Calculations with WC in FLEUR MaX-R8.1 are used to find the strain along [001] under uniaxial stress at which the minimum direct gap of ScInN2 (P4/mmm) comes to 0.84 eV, within 0.01 eV. Structural relaxation had been done earlier, with PBEsol. Calculations can be run only at the settings 0, +1, +2 and +3 %, so the answer has to be taken from among these values.

At 0 %, the first run yields 0.92 eV. The search began at the edge of the available settings, where the result came out too high. This leaves one direction open, and the run with +1 % gives 0.88 eV. A straight line through the last two runs reaches the target at about +2.0 %. The nearest available setting is +2 %, which gives 0.84 eV. Since this falls within the tolerance, the search is complete after three runs.